This section determines the strain along [1-100] under uniaxial stress that brings the uniaxial stress of InAgO2 (R-3m) to 3.48 GPa, to within 0.30 GPa, using r2SCAN as implemented in the unnamed plane-wave code. Calculations are available only at the settings -2.4, -1.2, +1.2 and +2.4 %.

A first calculation at +1.2 % gives a value of 1.68 GPa. At this stage the value was too low. It is known that more stretching needs more tensile stress. The search therefore turned to +2.4 %, and the result was 3.31 GPa. This is close enough to the target of 3.48 GPa, and the search stops.